The question addressed here is which biaxial strain in the (001) plane gives Li2BiAsF12 (P-1) a band gap of 2.732 eV, with a tolerance of 0.005 eV. The answer is obtained from PBE calculations in VASP. Calculations are available only at the following settings: -0.8, 0, +0.8 and +1.6 %.

At 0 %, the starting point, the calculation returns 2.795 eV. The target has been exceeded. A second point is needed to determine the direction, so a run at −0.8 % follows, giving 2.823 eV. A linear estimate based on the last two results places the target near +1.80 %. The run is made at the closest available setting, +1.6 %, and yields 2.731 eV. As this lies within the tolerance, the search terminates here.